Screening single layers for a target ionisation energy

Using LDA in GPAW 26.7.0 with local orbitals, we calculate the ionisation energy of 8 single layers in sequence until one reaches 5.771 eV within 0.100 eV. Prior relaxation of the structures used r2SCAN.

Earlier calculations give the band gap of each candidate:

\begin{tabular}{lr}
\hline
candidate & band gap (eV) \\
\hline
CdMoTeO6 & 3.069 \\
InSe & 1.362 \\
MgGeBr6 & 1.521 \\
CdMoSO6 & 2.761 \\
CdGeBr6 & 1.411 \\
CdMoSeO6 & 3.119 \\
GaSe & 1.814 \\
AlSe & 1.884 \\
\hline
\end{tabular}

The choice of the next candidate follows a trend seen in earlier results for single layers: a larger band gap mostly accompanies a higher ionisation energy.

1. For CdMoTeO6, the first candidate, the ionisation energy comes out as 8.190 eV.
2. The value is too high. Next comes GaSe, with a smaller band gap of 1.814 eV, giving 5.756 eV.

This is the crystal sought, and the search ends after two runs.